Here the aim is to find, among 8 crystals of space group Pmn2_1 that contain oxygen, one with a band gap of 3.88 eV, within 0.20 eV. The calculations use mBJ in VASP and cover one candidate at a time. The crystal structures had been relaxed with r2SCAN before these calculations.

For each candidate, the known mean atomic mass is listed below.

```
candidate  mean atomic mass (u)
YHO2                       30.5
GaHO2                      25.7
CaBi2O6                    61.6
LuHO2                      52.0
AlHO2                      15.0
InHO2                      37.0
Cu2HgSiO4                  52.5
CdBi2O6                    69.6
```

Among crystals of space group Pmn2_1 that contain oxygen, the mean atomic mass and the band gap mostly move in opposite directions. So a higher mean atomic mass points to a smaller band gap. This guides the next choice. Cu2HgSiO4 is the first candidate. Its band gap is 0.00 eV. The value is too low. So the search moves to a lower mean atomic mass. The next candidate is YHO2 (30.5 u), which gives 6.51 eV. A linear estimate from the last two results places the target near a mean atomic mass of 39.4 u. The closest remaining candidate is InHO2 (37.0 u). It gives 3.92 eV. This is the crystal that was looked for. The search ends here.